Among 9 crystals that contain sulfur, the search looks for a minimum direct gap of 7.88 eV, within 0.10 eV. Each candidate is calculated in turn with r2SCAN0 in VASP 6.6.1. Structural relaxation used a different method, PBEsol.

The table gives the known mean atomic mass for every candidate.

| candidate | mean atomic mass (u) |
|---|---|
| MgS (wurtzite) | 28.2 |
| CdS (rock salt) | 72.2 |
| CdPbS2 (R-3m) | 95.9 |
| Zn2TeS (P3m1) | 72.6 |
| CdS (wurtzite) | 72.2 |
| InS (Pnnm) | 73.4 |
| Hg5SeS4 (R3m) | 121.0 |
| BeS (zinc blende) | 20.5 |
| Na3LiS4 (P3m1) | 25.5 |

The choice is guided by earlier results for crystals that contain sulfur: where the mean atomic mass is higher, the minimum direct gap is mostly smaller.

First: Hg5SeS4, with a minimum direct gap of 0.82 eV. To bring the value up, BeS follows, whose mean atomic mass of 20.5 u is lower. Result: 7.92 eV. With this result the search is complete: this crystal meets 7.88 eV.